To identify which of 12 films with (110) faces reaches a maximum atomic spin moment of 2.606 μB within 0.200 μB, the maximum atomic spin moment is calculated candidate by candidate with PBE as implemented in CP2K.

The density of states near the Fermi level of each candidate, known from earlier calculations, is listed in the following table.

```
candidate,crystal structure,film,DOS within 0.2 eV of the Fermi level (states/eV per atom)
AlFe3(110),Fm-3m,8.1 Å,0.99
AlFe(110),CsCl type,4.1 Å,0.85
Sc2Mn3Pt5Sb5(110),–,"11 Å, Sc at the surface",0.32
MnO(110),rock salt,9.4 Å,0.48
FeNi3B2(110),Fmm2,3.6 Å,0.80
MnFeNi2(110),Pmmm,4.2 Å,0.79
Ti5Al3Si2(110),–,"10 Å, Si at the surface",0.82
MnGa(110),P4/mmm,9.6 Å,0.62
Co2Pd(110),I4/mmm,3.7 Å,1.12
Fe2CoAu(110),Pmmm,8.7 Å,0.97
CoMoSi(110),half-Heusler,3.9 Å,1.10
Fe2CoPd(110),P4/mmm,7.8 Å,0.81
```

In earlier results for films with (110) faces, crystals with a higher density of states near the Fermi level were mostly found to have a smaller maximum atomic spin moment, and this was taken into account in choosing the next candidate.

The first crystal examined is Fe2CoAu(110), and its maximum atomic spin moment is 2.929 μB. The result lies above the target. Accordingly, AlFe3(110), whose density of states near the Fermi level of 0.99 states/eV per atom is higher, is calculated next and gives 2.694 μB. The target of 2.606 μB is reached within the tolerance, and the search was completed after two runs with this crystal.